### Which of the films with (11-20) faces has the wanted electron affinity

Task: among 13 films with (11-20) faces, find one with an electron affinity of 3.87 eV, within 0.05 eV. The electron affinity is calculated one candidate at a time with PBE in CP2K. These calculations used structures already relaxed with LDA.

Below, the band gap of each candidate, taken from earlier calculations.

| candidate | crystal structure | film | band gap (eV) |
|---|---|---|---|
| ScNbCo2Sb2(11-20) | R3m | 4.2 Å | 0.17 |
| Na2YSbF8(11-20) | – | 8 Å, Sb at the surface | 4.81 |
| Cd5Te4S(11-20) | R3m | 4.5 Å | 2.26 |
| MgZn2O3(11-20) | P3m1 | 8.0 Å | 1.76 |
| GaAlSb2(11-20) | R3m | 4.3 Å | 1.23 |
| Si2GeC(11-20) | P3m1 | 6.8 Å | 0.16 |
| CdHgTeS(11-20) | P3m1 | 6.5 Å | 1.46 |
| Pb2TeSe(11-20) | R-3m | 4.4 Å | 1.25 |
| CdSnTe2(11-20) | R-3m | 4.3 Å | 0.81 |
| ScGaN2(11-20) | R-3m | 6.2 Å | 1.15 |
| Ga3SbAsP(11-20) | P3m1 | 8.0 Å | 0.85 |
| LiGaO2(11-20) | R-3m | 5.8 Å | 2.65 |
| Al2InBSb4(11-20) | R3m | 10.5 Å | 0.33 |

Earlier results for films with (11-20) faces show that a larger band gap mostly goes with a smaller electron affinity. This guides the choice.

1. First up: Na2YSbF8(11-20). Result: 1.64 eV.
2. The last result is below the target, so the search moves to a smaller band gap. ScGaN2(11-20), with 1.15 eV, gives 2.85 eV.
3. Below target, so Si2GeC(11-20) is chosen for its smaller band gap of 0.16 eV. It yields 4.41 eV.
4. A straight line through the last two results puts the target at a band gap of about 0.50 eV. Closest among those left is Al2InBSb4(11-20) (0.33 eV), which gives 4.14 eV.
5. The last result is above the target, so the search moves to a larger band gap. CdSnTe2(11-20), with 0.81 eV, gives 4.03 eV.
6. To bring the value down, the next candidate has a larger band gap: Ga3SbAsP(11-20) (0.85 eV). It returns 3.90 eV.

This is the crystal that was looked for.